Among 11 crystals that contain mercury, a crystal with an effective electron mass of 0.13 mₑ, within 0.02 mₑ, is sought. The candidates are calculated individually with GLLB-SC in GPAW 26.7.0. The structures used here are those obtained from an earlier relaxation with PBE. Previous calculations give the following band gaps for the candidates.

| candidate | structure | band gap (eV) |
|---|---|---|
| MgHgS2 | R3m | 1.76 |
| Na2HgO2 | I4/mmm | 3.89 |
| HgS | P3_221 | 3.19 |
| Cd3HgSe2S2 | Pm | 0.97 |
| Mg2CdHgTe4 | Cm | 1.79 |
| MgHgF4 | Cmmm | 4.63 |
| ZnHg2Te3 | C2 | 1.20 |
| MgZn2Hg3S6 | P3m1 | 1.15 |
| ZnCdHgTe3 | Cm | 0.55 |
| Cu2HgI4 | I-42m | 1.69 |
| Be3HgS4 | P3m1 | 2.00 |

Among crystals that contain mercury, a larger band gap has in earlier results mostly gone together with a larger effective electron mass. The search makes use of this tendency.

The first result, for ZnHg2Te3, is 0.25 mₑ.

Being too high, the last result points to a smaller band gap. ZnCdHgTe3, with 0.55 eV, is calculated next and gives 0.04 mₑ.

From the last two results, a straight line indicates a band gap of roughly 0.83 eV. Cd3HgSe2S2, whose band gap of 0.97 eV is nearest among those left, gives 0.09 mₑ.

A straight line through the last two results puts the target at a band gap of about 1.31 eV. Of the remaining candidates, MgZn2Hg3S6 comes closest (1.15 eV), and it gives 0.13 mₑ.

With this result inside the tolerance, the crystal is identified and the search stops.